We look for the pressure that brings the maximum zone-centre phonon frequency without LO shift of ZnBeGe2N4 (I-4) to 753.2 cm⁻¹, allowing a tolerance of 1.0 cm⁻¹. The calculations use PBEsol in the unnamed code. Since calculations could be done at 0, 1.5, 3 and 4.5 GPa only, the question must be answered among these values.

The first run, at 3 GPa, gives 759.2 cm⁻¹. We are above the target, but one result is not enough to fix the direction. A run at 0 GPa gives 745.9 cm⁻¹. A linear estimate based on the last two results gives about 1.6 GPa. The closest setting available is 1.5 GPa, and there the result is 752.6 cm⁻¹. This meets the target: at 1.5 GPa the result is 752.6 cm⁻¹, after three runs in all.

The complete sequence of runs is set out in the following table.

| pressure (GPa) | max. phonon at Γ, no LO shift (cm⁻¹) |
|---|---|
| 3 | 759.2 |
| 0 | 745.9 |
| 1.5 | 752.6 |